This search goes through 13 crystals that contain magnesium one at a time, calculating the maximum zone-centre phonon frequency without LO shift with PET-OMAD-S in UPET, until one reaches 353 cm⁻¹ within 30 cm⁻¹. From earlier calculations, the candidates have the following mean nearest-neighbour distances:

```
candidate           mean nearest-neighbour distance (Å)
CsKMgS2 (P-4m2)                                  2.8580
MgWO4 (P2/c)                                     1.8803
MgGa2GeN4 (I-4)                                  1.9196
Mg2ZnGeS4 (P4mm)                                 2.5583
Mg5CdTe3S3 (P3m1)                                2.5546
SrMg2ZnIn (I4mm)                                 2.8789
Mg4ZrSi2SnN8 (P1)                                1.9080
MgTl (CsCl type)                                 3.1267
Mg2FeH6 (Fm-3m)                                  1.7047
Mg2AgAu (Heusler)                                2.8255
MgWSe4 (P2/c)                                    2.4539
LiMg2Pt (P6_3/mmc)                               2.6496
MgZn3Te2S2 (P3m1)                                2.4620
```

The choice is guided by earlier results for crystals that contain magnesium: in these, a larger mean nearest-neighbour distance usually comes with a lower maximum zone-centre phonon frequency without LO shift. Starting with MgTl, we obtain 151 cm⁻¹. Below the target, hence a smaller mean nearest-neighbour distance: SrMg2ZnIn, with 2.8789 Å, gives 229 cm⁻¹. A straight line through the last two results puts the target at a mean nearest-neighbour distance of about 2.4850 Å. Of those left, MgZn3Te2S2 comes nearest (2.4620 Å), and it gives 343 cm⁻¹. This meets the target of 353 cm⁻¹, so it is the crystal in question.